This search looks for the pressure that gives KNbO3 (R3m) a lattice parameter a of 5.647 Å, within 0.005 Å. Each run is a calculation with PBEsol in the unnamed plane-wave code. Runs were possible at a fixed set of values, namely 0, 2, 4 and 6 GPa.

We start at 0 GPa. The result is 5.658 Å. So far the value is too high. Physics tells us that pressure usually shortens the lattice parameters. That points the search toward 4 GPa. The run there gives 5.610 Å. The target is caught between 0 GPa and 4 GPa. So we run at 2 GPa, inside that range. It yields 5.632 Å. The two neighbouring settings 0 GPa and 2 GPa enclose the target of 5.647 Å. Yet neither result lands within the tolerance. There is no setting in between to try. The best available is 0 GPa, at 5.658 Å. A linear estimate places the target near 0.8 GPa.